# Volume per atom of crystals of space group R3m that contain phosphorus: selection of a candidate

This section searches 14 crystals of space group R3m that contain phosphorus for a volume per atom of 26.72 Å³, with a tolerance of 0.20 Å³. The volume per atom of each candidate is computed in turn with tblite at the GFN1-xTB level.

The mean atomic mass of each candidate is already known and is listed below.

| candidate | mean atomic mass (u) |
|---|---|
| Al4InP5 | 37.76 |
| Al5SbAs3P | 51.24 |
| AlIn3P4 | 61.92 |
| Ga4SbAs2P | 72.68 |
| Ga2In5As3P4 | 75.87 |
| Al7GaP8 | 31.65 |
| B5As2P3 | 29.68 |
| In7AsP6 | 76.04 |
| Al3In4As4P3 | 66.63 |
| Ga3InP4 | 55.99 |
| In5AsP4 | 77.29 |
| In5P4N | 71.20 |
| Ga2AsP | 61.34 |
| Al4In3As4P3 | 60.36 |

The choice was guided by earlier results for crystals of space group R3m that contain phosphorus, in which a higher mean atomic mass mostly comes with a larger volume per atom.

Starting with Ga2In5As3P4, the calculated volume per atom is 25.50 Å³. Because the result is too low, In5AsP4 is calculated next, as its mean atomic mass of 77.29 u is higher. It gives 26.86 Å³. The search ends here, as this crystal fits the target. In total, two runs were made.